# Crystals of space group I4/mmm selected by their mean nearest-neighbour distance

The aim is to find, among 17 crystals of space group I4/mmm, a crystal with a mean nearest-neighbour distance of 2.416 Å, allowing 0.060 Å. Calculations with rSCAN in VASP 6.6.1 are done for one candidate after another.

The following table gives the mean atomic mass, already available for all candidates.

```
candidate  mean atomic mass (u)
MgC2                       16.1
BaPd2As2                  100.0
HfNi2Si2                   70.4
La2Bi                     162.3
ZrHf2C3                    80.7
In                        114.8
SrC2                       37.2
TaW2                      182.9
YNi2Si2                    52.5
LuPd2Si2                   88.8
Sc2TeO2                    49.9
TaAl3                      65.5
SrPd2Si2                   71.3
GdNi2B2C                   51.4
TiAl3                      32.2
SrPd2As2                   90.1
CaPd2As2                   80.6
```

For crystals of space group I4/mmm, earlier results indicate that the mean nearest-neighbour distance is mostly larger where the mean atomic mass is higher. This relation helps in choosing which candidate to try. For LuPd2Si2, the first candidate, the calculated mean nearest-neighbour distance is 2.509 Å. Being above the target, this result leads us to CaPd2As2, which has a lower mean atomic mass of 80.6 u. The calculation returns 2.647 Å. For CaPd2As2, the value moved the wrong way despite its mean atomic mass, which shows that other factors play a part. The search goes on. Since the value is too high, we move to a crystal with a lower mean atomic mass, namely TaAl3 at 65.5 u. Its result is 2.711 Å. Contrary to the expected tendency, TaAl3 lies further from the target. The mean atomic mass alone does not decide the outcome, and we continue. As the value is too high, the next candidate should have a lower mean atomic mass. For SrC2, with 37.2 u, the calculation gives 1.759 Å. Fitting a straight line to the last two results places the target at a mean atomic mass of about 56.7 u. Among those left, YNi2Si2 with 52.5 u comes closest, and the calculation returns 2.438 Å. With 2.438 Å, YNi2Si2 meets the target of 2.416 Å, and the search ends after five runs.